**Searching crystals that contain iron for a chosen density of states near the Fermi level**

Here the goal is a density of states near the Fermi level of 0.991 states/eV per atom, to within 0.020 states/eV per atom, and the candidates are 10 crystals that contain iron. Using PBEsol in Quantum ESPRESSO 7.5, we calculate them one at a time.

The table below gives the mean atomic mass, which is known for all candidates:

\begin{tabular}{lrr}
\hline
candidate & structure & mean atomic mass (u) \\
\hline
Zr2FePd3 & R-3m & 92.9 \\
FeAgAsCl & R3m & 68.5 \\
FeMoSi2 & P2\_1 & 52.0 \\
ScTaFe & Fmmm & 93.9 \\
FeNi2Pt & Pmma & 92.1 \\
Fe6PdPt & P4/mmm & 79.6 \\
Fe2CoNi4Pt & Pmm2 & 75.1 \\
Fe3Re & P6\_3/mmc & 88.4 \\
Fe2CoRh & Cmmm & 68.4 \\
MnFeMo4B4 & P4/m & 53.8 \\
\hline
\end{tabular}

Previous results give us a rule of thumb for crystals that contain iron. When their mean atomic mass is higher, their density of states near the Fermi level is mostly higher too, and this guides the choice.

The first candidate is Fe2CoRh, with a density of states near the Fermi level of 0.887 states/eV per atom. The result is below the target, so we turn to a crystal with a higher mean atomic mass, namely Fe2CoNi4Pt (75.1 u), which gives 0.655 states/eV per atom. With Fe2CoNi4Pt, the value moved away from the target rather than toward it. The mean atomic mass is a guide, not the whole answer, so we carry on. Since the value falls short, we look for a higher mean atomic mass and choose ScTaFe, with 93.9 u. Its result is 1.085 states/eV per atom. A straight line through the last two results puts the target at a mean atomic mass of about 89.8 u. Of the crystals left, Fe3Re comes closest, at 88.4 u, and it gives 1.000 states/eV per atom. That matches the target of 0.991 states/eV per atom, so this crystal is the one the search was after.